Which of 12 crystals that contain niobium has a minimum direct gap of 1.186 eV, within 0.100 eV? The minimum direct gap is calculated with PBEsol in VASP, one candidate at a time. Before these calculations, the structures had been relaxed with PBE. For each candidate, the mean atomic mass is already available:

| candidate | structure | mean atomic mass (u) |
|---|---|---|
| Cs4NbBiI12 | R-3m | 131 |
| Cs4NbBiBr12 | R-3m | 100 |
| LiNbO3 | R-3c | 30 |
| KNbS3 | R3m | 46 |
| YNbO4 | P2/c | 41 |
| K2NbBiO6 | Fm-3m | 48 |
| Nb2Pd3S8 | Pbam | 59 |
| Li2TaNbO6 | R-3 | 38 |
| LaYNb2O8 | C2 | 45 |
| ScNbPb2O6 | Amm2 | 65 |
| NbBiH2O6 | R-3 | 40 |
| Sr2ScNbO6 | P4/mmm | 41 |

For crystals that contain niobium, earlier results link a higher mean atomic mass to a smaller minimum direct gap in most cases. The choice of the next candidate follows this trend.

1. The calculation for Sr2ScNbO6 comes first and yields 0.907 eV.
2. Too low, so the search moves to a lower mean atomic mass. The choice is Li2TaNbO6, with 38 u, which gives 2.891 eV.
3. The value is too high. With a higher mean atomic mass of 40 u, NbBiH2O6 is next and gives 1.200 eV.

This crystal meets the target of 1.186 eV within the tolerance and is the one that was looked for.